### Volume per atom of Sc2AlGaO6 (P-6m2) as a function of biaxial strain in the (10-10) plane

Calculations with VASP at the PBEsol level are used to find the biaxial strain in the (10-10) plane at which Sc2AlGaO6 (P-6m2) has a volume per atom of 10.64 Å³ ± 0.02 Å³. Calculations are available only at -1.5, -0.75, 0, +0.75 and +1.5 %.

The search starts at 0 %, which gives 10.67 Å³. Value so far: too high. Physically, stretching a crystal usually gives it more volume. The search therefore moves to -1.5 %, with the result 10.50 Å³.

Target bracketed by -1.5 % and 0 %. Next run at -0.75 %: 10.59 Å³. No setting reaches the target. -0.75 % and 0 % are neighbouring settings whose results bracket 10.64 Å³, but neither lies within the tolerance. The closest is 0 %, with 10.67 Å³. Linear interpolation between the two results reaches 10.64 Å³ at about -0.28 %.